### A crystal with a target ionisation energy among films with (10-10) faces

Which of 8 films with (10-10) faces has an ionisation energy of 3.894 eV, within 0.100 eV? I worked through them one at a time with HSE06 calculations in VASP.

For each candidate, the band gap is known from earlier calculations and is shown below.

| candidate | crystal structure | film | band gap (eV) |
|---|---|---|---|
| MgZn3Cd2S6(10-10) | P31m | 17.6 Å | 3.212 |
| CsIBr2(10-10) | R-3m | 14.8 Å | 2.983 |
| In2S3(10-10) | R-3c | 7.6 Å | 2.554 |
| GaSiO3(10-10) | P-31m | 8.1 Å | 4.570 |
| ScGaN2(10-10) | R-3m | 5.4 Å | 1.820 |
| AlCuO2(10-10) | P6_3/mmc | 12.3 Å | 2.893 |
| SiSn(10-10) | P-3m1 | 7.3 Å, H-capped | 1.595 |
| Mg3N2(10-10) | P6_3/mmc | 12.0 Å | 1.253 |

Among films with (10-10) faces, a larger band gap has mostly gone with a higher ionisation energy in earlier results. I relied on that when picking candidates.

The first run, on MgZn3Cd2S6(10-10), gives 6.778 eV.

Since the value is too high, the next choice is Mg3N2(10-10), whose band gap is smaller at 1.253 eV. The result is 3.917 eV.

So this crystal is the answer, after two runs.